Goal of this search: a mean nearest-neighbour distance of 1.623 Å for SiO2 (P3_121), with a tolerance of 0.001 Å. The setting varied is pressure. Calculations use MACE-MPA-0 in MACE. Each run must use one of the listed settings. These are 0, 3, 6 and 12 GPa.

First try: 0 GPa. This gives 1.626 Å. We know that pressure usually brings the atoms closer together. The current value is too high. This points to 6 GPa as the next setting. The result is 1.619 Å.

By a straight line through the last two points, the target lies at about 2.6 GPa. The run at 3 GPa, the nearest setting, gives 1.623 Å. The result matches 1.623 Å within the tolerance. We stop here.